# Selecting from crystals of four elements by effective electron mass

Among 9 crystals of four elements, a crystal with an effective electron mass of 0.496 mₑ, within 0.010 mₑ, was sought. Candidates were calculated one after another with SCAN in GPAW. These calculations were based on structures that had earlier been relaxed with PBEsol.

Values of the band gap for all candidates came from earlier calculations and are shown below.

```
candidate  structure  band gap (eV)
BaSi2PbO6       Amm2           3.34
ZnCdHgTe3       P3m1           0.35
Sc2InBiO6         Cm           2.61
Al2InAs2P       P3m1           1.21
RbLiTa2O6       Pmm2           2.59
GaInCu2O4      P-3m1           0.71
BeCdSeS         P3m1           1.50
Al2BAs2P        P3m1           0.90
Zn4TeSeS2       P3m1           0.69
```

Among crystals of four elements, earlier results had shown that a larger band gap was mostly accompanied by a larger effective electron mass. I used this to choose the next candidate.

First, ZnCdHgTe3 was calculated, with a result of 0.035 mₑ.

The result was too low. A candidate with a larger band gap was therefore chosen, BeCdSeS at 1.50 eV, and it gave 0.191 mₑ.

To bring the value up, the search moved to a larger band gap: RbLiTa2O6, with 2.59 eV, gave 0.491 mₑ.

This crystal met the target within the tolerance, which concluded the search after three runs.